Using rigid-ion Morse in LAMMPS 22 Jul 2025, we seek the pressure for which the change in volume per atom of MgSiO3 (R-3) comes to -5.19 %, allowing a tolerance of 0.20 %. Because the runs could be performed only at 3, 6, 9 and 12 GPa, the search for the wanted value is restricted to these settings.

We begin at 6 GPa, which yields -2.86 %. This is too high, and a single run does not show which way to go, so a second run is made at 3 GPa. It gives -1.51 %. From the last two runs, a linear estimate puts the target at roughly 11.2 GPa. At 12 GPa, the closest setting available, the result is -5.25 %. This meets the target of -5.19 % within the tolerance, and the search stops.